**Target minimum optical phonon frequency: a search over crystals of space group Cm**

Which of 9 crystals of space group Cm has a minimum optical phonon frequency of 96 cm⁻¹, within 2 cm⁻¹? We compute the minimum optical phonon frequency one candidate at a time with PET-OMat-S in UPET 0.3.1.

Earlier calculations give the bulk modulus of each candidate:

<table>
<tr><th>candidate</th><th>bulk modulus (GPa)</th></tr>
<tr><td>Ge5SnTe4Se2</td><td>30.1</td></tr>
<tr><td>AlInAuAs3</td><td>58.7</td></tr>
<tr><td>AlIn3Bi2As2</td><td>39.9</td></tr>
<tr><td>SiSnC8</td><td>260.7</td></tr>
<tr><td>Ga2In3N5</td><td>133.9</td></tr>
<tr><td>AlIn4As5</td><td>51.3</td></tr>
<tr><td>Al5InSb4As2</td><td>50.9</td></tr>
<tr><td>Al2GaIn2P5</td><td>70.8</td></tr>
<tr><td>Co2NiRuSi8</td><td>154.6</td></tr>
</table>

The choice is guided by earlier results for crystals of space group Cm: where the bulk modulus is higher, the minimum optical phonon frequency is mostly higher.

1. First up is Al2GaIn2P5: 63 cm⁻¹.
2. Below the target, hence Ga2In3N5 next, whose bulk modulus of 133.9 GPa is higher. Result: 97 cm⁻¹.

This lies close enough to the target of 96 cm⁻¹, which makes this crystal the answer.